# The biaxial strain in the (10-10) plane that gives Al3Sb2As (P3m1) a chosen band gap

The task is to find a biaxial strain in the (10-10) plane for Al3Sb2As (P3m1). At that biaxial strain in the (10-10) plane, the band gap should be 0.286 eV, within 0.008 eV. Calculations with PBE in GPAW answer this. A separate method was used for the structures. They were relaxed with PBEsol first. The settings at which a calculation may be performed are restricted to -3, -2, -1 and 0 %.

Start at 0 %. The result is 0.446 eV.

The first run used a setting at one end of the range. Its result was too high. Only settings on one side remain. The next run uses -2 %. It gives 0.357 eV.

A linear estimate puts the target near -3.6 %. The nearest setting available is -3 %. There the result is 0.283 eV.

This is within the tolerance. The search ends here.

Here are all the runs described above. They are listed in the order they were made.

<table>
<tr><th>strain (%)</th><th>band gap (eV)</th></tr>
<tr><td>0</td><td>0.446</td></tr>
<tr><td>-2</td><td>0.357</td></tr>
<tr><td>-3</td><td>0.283</td></tr>
</table>